For CoNi4Si10 (R-3m), the question is which strain along [0001] under uniaxial stress brings the volume per atom to 12.53 Å³, within 0.01 Å³. Runs with LDA in CP2K settle it. Only a discrete set of settings can be examined here, namely -1, 0, +1 and +2 %.

The search starts at 0 %, where the calculation gives 12.50 Å³.

The value so far is too low. Since stretching a crystal usually gives it more volume, the next setting lies on the side that corrects this, and it is +1 %. It gives 12.57 Å³. Here the search finds no suitable setting. The target of 12.53 Å³ falls between the results for 0 % and +1 %, yet both miss it by more than the tolerance. The best available choice is 0 %, with 12.50 Å³. Linear interpolation between the two results suggests the target would be met at about +0.4 %.